## Tuning the maximum zone-centre phonon frequency without LO shift of KTaO3 (cubic perovskite) by strain along [001] under uniaxial stress

We search for the strain along [001] under uniaxial stress at which the maximum zone-centre phonon frequency without LO shift of KTaO3 (cubic perovskite) reaches 706.80 cm⁻¹ within 9.00 cm⁻¹, computing each run with PBEsol in VASP. Runs are possible only at -4.5, -3, -1.5 and 0 %, and the search therefore stays within this set.

Starting at 0 %, we find 532.87 cm⁻¹. The value from the first run is too low. That run used an extreme setting, so the search moves to the one side left open and tries -3 %. The result is 644.11 cm⁻¹. A straight line through the last two runs reaches the target at about -4.7 %. The nearest available setting is -4.5 %, and it gives 711.68 cm⁻¹. The value falls within the tolerance. We stop the search.